### Finding the biaxial strain in the (001) plane that gives BaTiO3 (I4/m) the wanted effective hole mass

Using AM05 in SIESTA, we look for the biaxial strain in the (001) plane at which BaTiO3 (I4/m) has an effective hole mass of 2.019 mₑ, give or take 0.010 mₑ. Before these calculations, all structures were relaxed with r2SCAN. We can only run the calculation at -2, -1, 0 and +1 %.

The first run, at 0 %, gives 2.170 mₑ. The value is too high. With a single run we cannot yet tell the direction, so the next run is at −1 %, which gives 2.096 mₑ. From a straight line through the two latest points, the target should lie near −2.0 %. At −2 %, the nearest available setting, we get 2.012 mₑ. This meets the target of 2.019 mₑ within the tolerance, so no further runs are needed.

For reference, here are all the runs described above, in the order we made them.

| strain (%) | hole mass (mₑ) |
|---|---|
| 0 | 2.170 |
| −1 | 2.096 |
| −2 | 2.012 |